Among 14 crystals that contain tin, I looked for one with a transverse speed of sound of 4.565 km/s to within 0.100 km/s. The calculations were done with SevenNet-0 in SevenNet 0.13.0, one candidate at a time.

We already know the mean atomic mass of all the candidates. They are listed here:

\begin{tabular}{lrr}
\hline
candidate & structure & mean atomic mass (u) \\
\hline
TiGe2SnO8 & Cmmm & 36.65 \\
SiGe2SnO8 & P-1 & 35.00 \\
SnSiO4 & Pmmm & 35.13 \\
NiAgSn2 & P-3m1 & 101.00 \\
ZrHfSnSe6 & P3m1 & 95.81 \\
Si5Ge3SnC3 & Cm & 42.75 \\
BaScNbSnO6 & R3m & 48.99 \\
CdSnO3 & R-3 & 55.82 \\
Si3Ge3SnC & Cm & 54.11 \\
ZrHfSnO6 & P3m1 & 53.82 \\
Si2GeSnO8 & P-1 & 31.29 \\
Hf2TiSnO8 & P2 & 54.30 \\
ZnSnBi2O6 & R3 & 69.80 \\
Ba3Ti2SnO9 & P-3m1 & 51.36 \\
\hline
\end{tabular}

What helps here is that, for crystals that contain tin, earlier results show a higher mean atomic mass mostly going with a lower transverse speed of sound. I picked candidates on that basis.

1. Starting with SnSiO4, the result was 4.389 km/s.
2. Too low, so the search moved to a lower mean atomic mass. The next candidate, Si2GeSnO8 with 31.29 u, gave 4.874 km/s.
3. Too high, so the search moved to a higher mean atomic mass. The next candidate, SiGe2SnO8 with 35.00 u, gave 4.499 km/s.

Since that is close enough to 4.565 km/s, this crystal is the one the search was meant to find, and the search ends after three runs.